Using LDA in SIESTA, we look for the biaxial strain in the (0001) plane that brings the mean nearest-neighbour distance of Al3GaO6 (R-3) to 1.8384 Å, within 0.0020 Å. We can run calculations at -1, 0, +1 and +2 % and at no other settings.

A first calculation at +1 % yields 1.8605 Å. The current value is too high. It is known that stretching a crystal usually moves its atoms apart, so -1 % is the sensible next step. The run at -1 % gives 1.8380 Å. The target is reached at -1 %, with a value of 1.8380 Å. The search took two runs. If we interpolate between the runs, exactly 1.8384 Å corresponds to about -0.96 %.